We search for the thickness of a film with (11-20) faces that brings the minimum direct gap of MgZnSe2 (R3m) to 2.858 eV ± 0.040 eV. All runs use HSE06@PBE in GPAW 26.7.0. The crystal structures were relaxed beforehand with PBE. Calculations can be done at 4.1, 8.3, 12.4 and 16.6 Å only.

At 12.4 Å, the first run gives 2.943 eV. The value is too high, and the direction is not yet known. A run at 16.6 Å gives 2.834 eV. This value is within the tolerance of the target. The search took two runs in total.